Among 10 crystals that contain antimony, we look for a bulk modulus of 102 GPa within 3 GPa, running r2SCAN+rVV10 calculations in the unnamed plane-wave code for one candidate at a time. The candidates and their formation energies, known from earlier calculations, appear in the table.

| candidate | structure | formation energy (eV/atom) |
|---|---|---|
| GaInSb2 | P3m1 | -0.17 |
| Sb2Te2S | R3m | -0.16 |
| PbSb2O6 | R3 | -1.33 |
| SrSb2O6 | P-31m | -2.14 |
| Y4NiPt3Sb4 | P-43m | -1.26 |
| AlGaSbAs | R3m | -0.35 |
| PbSbS2Br | C2/m | -0.69 |
| Y4Ni3PtSb4 | P-43m | -1.08 |
| In6SbAs2P3 | P31m | -0.30 |
| ScPb2SbO6 | P4/mmm | -2.07 |

For crystals that contain antimony, earlier results show that the bulk modulus mostly falls as the formation energy rises, with a higher formation energy giving a lower bulk modulus. This steers the search. The search begins with Y4NiPt3Sb4. Its bulk modulus is 108 GPa. The last value lies above the target, so the next candidate needs a higher formation energy. We choose Y4Ni3PtSb4 (-1.08 eV/atom), which gives 103 GPa. The result identifies this crystal as the one sought, which completes the search.